Adjusting pressure to reach a target band gap in AlGaSe3 (C2/m)

This search finds the pressure that brings the band gap of AlGaSe3 (C2/m) to 0.294 eV, with a tolerance of 0.008 eV. All runs were done with revPBE in GPAW. The structures used here were first relaxed with PBE. The tabulated values were then calculated on those fixed structures. Keep in mind that the calculations are available at 0, 0.5, 1 and 2 GPa and at no other settings.

The first run, at 0 GPa, gives 0.232 eV. Starting from an extreme setting, the first result was too low. Settings on that side are exhausted by definition, so we move inward to 1 GPa. The result there is 0.310 eV.

With the target bracketed by 0 GPa and 1 GPa, we choose 0.5 GPa in between. This gives 0.271 eV. The search ends without a match. Settings 0.5 GPa and 1 GPa are adjacent and bracket the target of 0.294 eV, yet both miss the tolerance. Of the two, 1 GPa comes closest with 0.310 eV. Interpolating linearly between them puts the target at roughly 0.79 GPa.

All of the runs discussed so far are summarised below, in the order in which they were performed.

| pressure (GPa) | band gap (eV) |
|---|---|
| 0 | 0.232 |
| 1 | 0.310 |
| 0.5 | 0.271 |